At which strain along [111] under uniaxial stress does the mean nearest-neighbour distance of MgSe (rock salt) reach 2.7170 Å, within 0.0009 Å? Calculations with PET-OMAD-S in UPET 0.3.1 are used to answer this. Calculations are available at -4.5, -3, -1.5 and 0 % and at no other settings.

The search opens with a run at 0 %, which gives 2.7234 Å.

With the current result too high, the next step follows from the fact that stretching a crystal usually moves its atoms apart. That step is −3 %, and its value is 2.7105 Å.

Fitting a straight line to the last two runs gives an estimate of about −1.5 % for the target. With −1.5 % as the nearest available setting, the result is 2.7166 Å.

The target of 2.7170 Å is thereby met within the tolerance, after three runs in all.